We want to find the biaxial strain in the (10-10) plane at which the density of CsAu3O2 (P-3m1) reaches 7.34 g/cm³, within 0.01 g/cm³. To answer this, we run PBE calculations in VASP 6.6.1. Calculations can be run only at the settings -2.25, -1.5, -0.75 and 0 %.

Our starting point is 0 %. There the result is 7.23 g/cm³.

The result is too low. Physics helps with the next choice here: stretching a crystal usually lowers its density. Following this, we move to -1.5 %, which gives 7.34 g/cm³.

That lies close enough to the target of 7.34 g/cm³, and the search is complete after two runs.